## How to find the biaxial strain in the (10-10) plane that gives Al2GaSb3 (P3m1) a wanted minimum direct gap

Using G0W0@PBE in ABINIT, we calculate the minimum direct gap of Al2GaSb3 (P3m1) at several settings of the biaxial strain in the (10-10) plane, looking for the one that gives 0.881 eV within 0.010 eV. The geometry of each crystal comes from an earlier relaxation with PBEsol, a separate method. Runs are available at 0, +0.8, +1.6 and +2.4 % and at no other settings.

Our starting point is 0 %, which gives 1.006 eV.

The value from the first run, made at the end of the range, is too high. The remaining settings all lie on one side, so +0.8 % comes next. It yields 0.977 eV.

We are closer but not there yet. A run further on, at +1.6 %, gives 0.876 eV.

We are now close enough to the target of 0.881 eV, and the search is complete after three runs.

Exactly 0.881 eV would come at roughly +1.560 %, as interpolation between the runs shows.

Below is the full list of runs from the steps above, kept in the order in which they were made.

```
strain (%)  minimum direct gap (eV)
0                             1.006
0.8                           0.977
1.6                           0.876
```